Crystals of space group Pmn2_1 that contain oxygen and their Young's moduli: finding a match

Let's find which of 8 crystals of space group Pmn2_1 that contain oxygen reaches a Young's modulus of 128 GPa, within 3 GPa. The Young's modulus of each candidate comes from MACE-MPA-0 in MACE 0.3.16, one at a time. Earlier calculations give us the formation energy for each candidate. They are collected here:

| candidate | formation energy (eV/atom) |
|---|---|
| CdTeO4 | -1.066 |
| Sc2ZrPbO6 | -3.081 |
| Li2CdSiO4 | -2.323 |
| ZnBi2O6 | -1.004 |
| MgBi2O6 | -1.313 |
| NbAlO4 | -2.771 |
| Sc2HfPbO6 | -3.129 |
| Sc2TiPbO6 | -2.956 |

The choice is guided by earlier results for crystals of space group Pmn2_1 that contain oxygen, in which a higher formation energy mostly came with a lower Young's modulus.

So we try ZnBi2O6 first, and the Young's modulus is 107 GPa. The value is below the target, so we move to MgBi2O6, with its lower formation energy of -1.313 eV/atom. It gives 126 GPa. So this crystal is the match, and the search ends after two runs.